Which biaxial strain in its plane gives Bi3SbTe6 (single layer) a mean nearest-neighbour distance of 3.094 Å, to within 0.001 Å? We find out by calculating with PET-OMat-S in UPET 0.3.1. The settings we can actually compute are 0, +0.8, +1.6 and +3.2 %, and that is the full list.

We begin with +0.8 %, which gives 3.090 Å. Right now we are too low. Here the physics helps: stretching a crystal usually moves its atoms apart. That points us to +1.6 %, which gives 3.095 Å. That falls inside the tolerance around the target, and we are done after two runs.